We want to find the pressure at which the volume per atom of CdS (wurtzite) reaches 25.64 Å³, within 0.20 Å³. We answer this with calculations using PBE in the unnamed code. Only the following settings are possible for the runs: -2, -1, 0, 0.9, 2.1, 4.5, 9, 15, 22.5 and 30 GPa.

We begin with a run at 0 GPa. It gives 26.03 Å³. It is known that pressure lowers the volume per atom. The current value is too high, so the next setting was 0.9 GPa. This run gave 25.62 Å³. This is within the tolerance, and the search is finished.